Calculations with PBE in VASP serve to find the pressure that brings the lattice parameter c of Ta3W2C5 (I4/mmm) to 22.15 Å, to within 0.01 Å. Calculations are available only at 0, 2, 4 and 6 GPa, so the answer must be chosen from these settings.

The first run, at 2 GPa, gives 22.19 Å.

The value so far is too high. Since pressure usually shortens the lattice parameters, the next run uses 4 GPa, which gives 22.15 Å.

The result is within the tolerance, which ends the search after two runs.